I want the density of Mo2Te3Se (Pm) to come to 7.32 g/cm³, within 0.01 g/cm³, and I search for the biaxial strain in the (001) plane that achieves this with rev-vdW-DF2 calculations in VASP. For this exercise, runs are possible at -1, 0, +1 and +2 % only.

My first run, at 0 %, gives 7.44 g/cm³.
The current result is too high. I use the fact that stretching a crystal usually lowers its density to choose the side, and run +1 %. The result is 7.38 g/cm³.
I fit a straight line to the last two runs and read off about +2.0 %. The run at +2 %, the nearest available setting, gives 7.32 g/cm³.
Close enough: the search finishes here, after three runs in total.